**Data on AlInAs2 (P-4m2): band gap versus biaxial strain in the (001) plane**

The search described below seeks the biaxial strain in the (001) plane at which AlInAs2 (P-4m2) has a band gap of 0.28 eV, within 0.01 eV, with every run done with WC in Elk. The geometries were taken from an earlier relaxation with PBE. Runs are available at 0, +1, +2 and +3 % and at no other settings, which means the setting in question can only be one of these.

A first calculation at 0 % yields 0.38 eV.

With the first run placed at an extreme setting and its result too high, the remaining choices all lay on one side of it. The search therefore continued with +1 %, and the result there was 0.35 eV.

A straight line through the last two runs reaches the target at about +3.3 %, so the nearest available setting, +3 %, is taken next and gives 0.28 eV.

Since the value is within the tolerance, the search ends at this run, having used three runs in total.